### Searching crystals of space group I-42m for a wanted maximum atomic spin moment

Which crystal should we pick? The candidates are 15 crystals of space group I-42m. The goal is a maximum atomic spin moment of 0.69 μB, within 0.10 μB. We compute the maximum atomic spin moment of each candidate separately, with r2SCAN in VASP.

Before we start, here is the volume per atom of each candidate, taken from earlier calculations.

```
candidate,volume per atom (Å³)
CoCu2PbSe4,23.33
CoCu2SiS4,17.53
RbV2BiO6,11.55
BaCaRu2O6,12.28
MnCu2SnSe4,23.69
MnCu2SnTe4,29.37
TiFeCu2Se4,21.92
RbV2SbO6,11.40
CaRu2PbO6,11.96
Cu2SiO4,11.43
Hf2TiNbO8,10.66
MnCu2GeTe4,27.87
CoCu2GeTe4,26.50
FeCu2SnSe4,22.96
HfCoCu2Se4,22.54
```

We can use a trend seen in crystals of space group I-42m. Those with a larger volume per atom mostly have a larger maximum atomic spin moment.

Candidate one is CaRu2PbO6, with a result of 1.41 μB. Above the target, so the next candidate should have a smaller volume per atom. RbV2SbO6, at 11.40 Å³, gives 1.10 μB. Since the value exceeds the target, the next candidate should have a smaller volume per atom. This is Hf2TiNbO8, at 10.66 Å³, which yields 0.79 μB. So this is the crystal that matches the target of 0.69 μB. The search ends.